## Finding the strain along [0001] under uniaxial stress that sets the transverse strain of Nb2WCN2 (P3m1)

For Nb2WCN2 (P3m1), the strain along [0001] under uniaxial stress is changed until the transverse strain is −0.285 %, within 0.030 %. All runs are done with PBE in SIESTA. Only the values -1.6, -0.8, +0.8 and +1.6 % can be sampled in the calculations.

The starting point is −0.8 %. It gives 0.151 %. The value so far is too high. We know that a crystal that is stretched in one direction usually shrinks across it. The next run therefore used +0.8 %. It gave −0.148 %. A straight line through the last two runs reaches the target at about +1.53 %. The nearest available setting is +1.6 %, which gives −0.282 %. The result is within the tolerance, so the search stops. In total we made three runs.